### Screening of crystals that contain ruthenium for a chosen density of states near the Fermi level

I searched 14 crystals that contain ruthenium for a density of states near the Fermi level of 0.907 states/eV per atom within 0.030 states/eV per atom. The density of states near the Fermi level of each candidate was computed individually with PBE in VASP 6.6.1.

The mean nearest-neighbour distance of each candidate is known from earlier calculations and is listed in the following table.

<table>
<tr><th>candidate</th><th>mean nearest-neighbour distance (Å)</th></tr>
<tr><td>Ru2MoSi4Ge2 (Cm)</td><td>2.489</td></tr>
<tr><td>Zr3RuN4 (I4/mmm)</td><td>2.224</td></tr>
<tr><td>Rh3Ru (P6_3/mmc)</td><td>2.683</td></tr>
<tr><td>TaRu (P4/mmm)</td><td>2.757</td></tr>
<tr><td>Ti2Cu3RuW2 (I4mm)</td><td>2.591</td></tr>
<tr><td>Al3CoNiRu (P4mm)</td><td>2.518</td></tr>
<tr><td>RuCS (Pmn2_1)</td><td>1.865</td></tr>
<tr><td>Ba2NbRuO6 (Fm-3m)</td><td>2.190</td></tr>
<tr><td>NiCu3Ru2 (P-3m1)</td><td>2.570</td></tr>
<tr><td>Mn3Ru3Ge2 (Amm2)</td><td>2.567</td></tr>
<tr><td>Ti2RhRu (P4/mmm)</td><td>2.677</td></tr>
<tr><td>PtRu4 (I4/mmm)</td><td>2.634</td></tr>
<tr><td>LiCuRu2O6 (R32)</td><td>1.915</td></tr>
<tr><td>RuMo7 (P2/m)</td><td>2.707</td></tr>
</table>

Earlier results for crystals that contain ruthenium show that those with a larger mean nearest-neighbour distance mostly have a higher density of states near the Fermi level, and I used this to guide the choice.

1. I began with Ru2MoSi4Ge2, which gave 0.360 states/eV per atom.
2. As the result was below the target, the next candidate needed a larger mean nearest-neighbour distance. TaRu, with 2.757 Å, gave 1.009 states/eV per atom.
3. From the last two results, a linear estimate pointed to a mean nearest-neighbour distance of about 2.715 Å. Among the remaining candidates, RuMo7 was closest, with 2.707 Å, and its result was 0.911 states/eV per atom.

The calculation for RuMo7 gave 0.911 states/eV per atom, which meets the target of 0.907 states/eV per atom.